Crystals that contain oxygen with a target density: a computational search

To identify which of 15 crystals that contain oxygen has a density of 4.970 g/cm³ within 0.200 g/cm³, we compute the density of individual candidates sequentially with rev-vdW-DF2 in CP2K 2026.2. The table below lists the previously known mean atomic mass of each candidate.

| candidate | structure | mean atomic mass (u) |
|---|---|---|
| Zn2SnO4 | Imma | 44.8 |
| Ti3GeO8 | Cmmm | 28.7 |
| BAsO4 | I-4 | 25.0 |
| Ba2ZrTiO6 | P4/mmm | 51.0 |
| HfPbSO2 | P4/mmm | 89.9 |
| LaZrNO2 | I2_12_12_1 | 55.2 |
| GeO | P4/nmm | 44.3 |
| CoPtO2 | R-3m | 71.5 |
| LaYO3 | P3m1 | 55.2 |
| Ba2YNbO6 | Fm-3m | 55.2 |
| SiO2 | P3_221 | 20.0 |
| CdSn3O4 | P4mm | 66.6 |
| BaZrO2 | R3m | 65.1 |
| LaCuO2 | R-3m | 58.6 |
| NaNbO3 | P4/mbm | 32.8 |

For crystals that contain oxygen, prior data suggest that the mean atomic mass and the density rise together: a higher mean atomic mass mostly coincides with a higher density. This relation is used to guide the search.

The initial candidate, CdSn3O4, returns a density of 5.836 g/cm³.

The value lies above the target. The next candidate, LaCuO2, has a lower mean atomic mass of 58.6 u and gives 5.281 g/cm³.

The result being too high, the search proceeds to LaZrNO2, whose mean atomic mass of 55.2 u is lower. It returns 6.440 g/cm³.

The result for LaZrNO2 moved away from the target, contrary to the rule of thumb, indicating that the mean atomic mass is not the only factor. The search continues. With the result too high, GeO is selected for its lower mean atomic mass (44.3 u). Its calculated value is 4.995 g/cm³.

Its result meets the target of 4.970 g/cm³, so this is the crystal that was looked for.